**Protocol: finding a chosen formation energy within a set of crystals of three elements**

The formation energy is to be calculated with SevenNet-l3i5 in SevenNet, one crystal at a time, until one of 13 crystals of three elements is found with a value of -2.20 eV/atom, within 0.09 eV/atom. The mean nearest-neighbour distance of each candidate is known from earlier calculations and is listed in the table below.

| candidate | mean nearest-neighbour distance (Å) |
|---|---|
| LaAlAu (P6_3/mmc) | 2.8825 |
| Ga2Cd3Pt3 (Pmm2) | 2.6287 |
| Si3SnO8 (C2) | 1.6564 |
| Ni2PtSi6 (P-3m1) | 2.3517 |
| SnTeO4 (Cmmm) | 2.1250 |
| CoCuSn8 (C222) | 2.7111 |
| KCuCl3 (cubic perovskite) | 2.6257 |
| Nb5C2N3 (R-3m) | 2.2092 |
| MnCrTe2 (P4/mmm) | 2.8604 |
| Na2Sn2O5 (P4/mmm) | 2.1682 |
| HfMo2N3 (P-3m1) | 2.2087 |
| ZnSi2O5 (Cmcm) | 1.7413 |
| ZrTi3N4 (Pm-3m) | 2.1822 |

In earlier results for crystals of three elements, those with a larger mean nearest-neighbour distance mostly also had a higher formation energy. This trend is used to decide which candidate to try next.

LaAlAu is calculated first, and its formation energy is -0.73 eV/atom. Because the last result exceeds the target, SnTeO4 is taken next for its smaller mean nearest-neighbour distance of 2.1250 Å. Its result is -1.21 eV/atom. The value is too high, so the search turns to a smaller mean nearest-neighbour distance: Si3SnO8, at 1.6564 Å, gives -2.41 eV/atom. Assuming a linear relation through the last two results, the target corresponds to a mean nearest-neighbour distance of about 1.7384 Å. The remaining candidate closest to this is ZnSi2O5, with a mean nearest-neighbour distance of 1.7413 Å, and it yields -2.20 eV/atom. This value satisfies the tolerance, and the search among the crystals stops with this one.